Goal: find the strain along [110] under uniaxial stress at which the density of PbS (rock salt) reaches 7.58 g/cm³, within 0.01 g/cm³. We run r2SCAN+rVV10 calculations in the unnamed plane-wave code. The setup allows runs at -1.5, 0, +1.5 and +3 % and at no other settings.

We start at -1.5 % and get 7.62 g/cm³. We know that stretching a crystal usually lowers its density. With the value too high, the next setting is 0 %, and it returns 7.58 g/cm³. That is within the tolerance. The search takes two runs in total.